Which biaxial strain in the (001) plane gives ZnO (zinc blende) a volume per atom of 12.266 Å³, within 0.010 Å³? Each run is a PBE+D3 calculation in SIESTA. Runs are limited to -1.2, 0, +1.2 and +2.4 %.

Starting at 0 %, the result is 12.148 Å³. So far the result is too low. Because stretching a crystal usually gives it more volume, the search moves to +1.2 %. The result there is 12.219 Å³.

A straight line through the last two runs reaches the target at about +2.0 %. Nearest available setting: +2.4 %, giving 12.264 Å³. That lies close enough to the target of 12.266 Å³, and the search stops here after three runs.